The aim is to find the pressure at which ScSb3Te3Se3 (Cm) has a minimum direct gap of 0.616 eV, within 0.020 eV. Each run is a PBE calculation in VASP 6.6.1. Runs are possible at 0, 1, 2 and 3 GPa only.

A first calculation at 0 GPa yields 0.887 eV.

The value from the first run, taken at a range limit, exceeds the target. The search continues on the one open side with 2 GPa, which gives 0.625 eV.

This matches the target within tolerance. Two runs in total.